### Step by step: reaching a chosen band gap in ZrPbSeO2 (P4/mmm) by changing the pressure

Using PBE in FLEUR, we calculate the band gap of ZrPbSeO2 (P4/mmm) at several settings of the pressure, looking for the one that gives 0.915 eV within 0.009 eV. Before these calculations, the crystal structures had been relaxed with a different method, PBEsol. Runs are available at 0, 3, 6 and 12 GPa and at no other settings.

We start at 0 GPa and get 0.988 eV.

The value from the first run, made at the end of the range, is too high. The remaining settings all lie on one side, so 6 GPa comes next. It yields 0.899 eV.

Since 0 GPa and 6 GPa bracket the target, the next run goes in between, at 3 GPa. The result is 0.943 eV.

The search ends without a match. The settings 3 GPa and 6 GPa sit next to each other, and the target of 0.915 eV falls between their results, yet both miss the tolerance. Of the two, 6 GPa comes closest with 0.899 eV. If we draw a straight line between the two results, it meets the target at roughly 4.9 GPa.